Among 13 crystals of space group P-3m1, one with a minimum direct gap of 1.03 eV, within 0.10 eV, was sought. The minimum direct gap was calculated for one candidate at a time with VASP 6.6.1 at the G0W0@PBE level. Structural relaxation had been performed with PBE+D3(BJ) before the calculations reported here.

Known values of the mean atomic mass for the candidates are listed as follows.

| candidate | mean atomic mass (u) |
|---|---|
| HfSn2S6 | 67.6 |
| WSeS | 98.3 |
| NiO2 | 30.2 |
| HfPtSe2S2 | 99.3 |
| GaInSe2 | 85.6 |
| HfSb2H2O6 | 47.3 |
| Ga2TeSe | 86.5 |
| Al2Se3 | 58.2 |
| MgH2O2 | 11.7 |
| HfSnSe4 | 102.2 |
| TiSnS4 | 49.1 |
| ZrSnO4 | 45.7 |
| HfSnO4 | 60.2 |

For crystals of space group P-3m1, it was found earlier that the minimum direct gap is mostly smaller where the mean atomic mass is higher. This trend is used in selecting candidates.

1. A first calculation for TiSnS4 gave 1.61 eV.
2. Since the last result was too high, a candidate with a higher mean atomic mass was taken. For Al2Se3 (58.2 u), 1.91 eV was obtained.
3. The result for Al2Se3 moved away from the target, contrary to the rule of thumb. The mean atomic mass is therefore not the only factor, and the search was continued. A result above the target was obtained, so HfSn2S6 was selected, having a higher mean atomic mass of 67.6 u. The calculation gave 2.35 eV.
4. Contrary to the rule of thumb, the result for HfSn2S6 departed from the target. The mean atomic mass alone is thus insufficient as a guide, and the search was continued. Since the last result was too high, a candidate with a higher mean atomic mass was taken. For Ga2TeSe (86.5 u), 1.07 eV was obtained.

This crystal is therefore the one that was sought, and the search is ended.